Finding a target effective electron mass among crystals of two elements

We look for an effective electron mass of 0.378 mₑ, within 0.060 mₑ, among 13 crystals of two elements. Each candidate is calculated in turn with GLLB-SC in GPAW 26.7.0. Before these calculations, the structures had been relaxed with HSE06+D3. The band gap of each candidate is known from earlier calculations:

```json
[
  {"candidate": "Se2C (rutile)", "band gap (eV)": 3.74},
  {"candidate": "MoS2 (P6_3/mmc)", "band gap (eV)": 1.52},
  {"candidate": "CO2 (rutile)", "band gap (eV)": 11.30},
  {"candidate": "Se2C (P4_2/mnm)", "band gap (eV)": 3.74},
  {"candidate": "SO2 (Aea2)", "band gap (eV)": 4.79},
  {"candidate": "Te2C (P4_2/mnm)", "band gap (eV)": 1.74},
  {"candidate": "SnO (Cmce)", "band gap (eV)": 2.64},
  {"candidate": "As2Se3 (C2/m)", "band gap (eV)": 1.12},
  {"candidate": "CO2 (P4_2/mnm)", "band gap (eV)": 11.31},
  {"candidate": "CS2 (rutile)", "band gap (eV)": 4.78},
  {"candidate": "HfSe2 (CdI2 type)", "band gap (eV)": 1.18},
  {"candidate": "GaSe (P-6m2)", "band gap (eV)": 1.84},
  {"candidate": "TiS3 (P2_1/m)", "band gap (eV)": 0.69}
]
```

Among crystals of two elements, a larger band gap has mostly gone with a larger effective electron mass in earlier results. The search uses this to pick candidates. Candidate 1 is GaSe. The calculation gives 0.151 mₑ. Too low, so a larger band gap is wanted next. SnO, with 2.64 eV, gives 0.342 mₑ. So this crystal meets the target 0.378 mₑ, and no further candidates need to be checked.